This section searches 13 crystals that contain strontium for one with a transverse speed of sound of 2.68 km/s, to within 0.04 km/s. Candidates are calculated one at a time with PBEsol in Quantum ESPRESSO. The mean atomic mass of every candidate is already known and is listed in the following table.

| candidate | structure | mean atomic mass (u) |
|---|---|---|
| SrFe2As2 | I4/mmm | 69.83 |
| SrH2 | Pnma | 29.88 |
| SrGa2H2 | P-3m1 | 45.82 |
| SrH2 | fluorite | 29.88 |
| Sr2TeSe | P4/mmm | 95.45 |
| SrZn2As2 | P-3m1 | 73.64 |
| NaSrAs | half-Heusler | 61.84 |
| NaSrSb | half-Heusler | 77.46 |
| Sr3Te2Se | P-6m2 | 99.51 |
| BaSr2O3 | P-3m1 | 60.09 |
| SrB6 | Pm-3m | 21.78 |
| Sr4TeS3 | Pm-3m | 71.78 |
| BaSr2Hg3 | P-3m1 | 152.39 |

The choice was guided by a trend seen in earlier results for crystals that contain strontium, namely that a higher mean atomic mass mostly comes with a lower transverse speed of sound. The first candidate is Sr2TeSe, and its transverse speed of sound comes out as 2.28 km/s. As this is below the target, the next candidate is NaSrSb, whose mean atomic mass of 77.46 u is lower. Its calculation yields 2.01 km/s. The result for NaSrSb moved away from the target, contrary to the rule of thumb, which shows that the mean atomic mass is not the only factor. The search nevertheless continues. With the result too low, BaSr2O3 is chosen next for its lower mean atomic mass of 60.09 u. It gives 3.02 km/s. A linear estimate from the two most recent results places the target near a mean atomic mass of 65.94 u. Among the crystals left, SrFe2As2, with 69.83 u, is closest and yields 2.67 km/s. This crystal is therefore the one that was sought, found after four runs.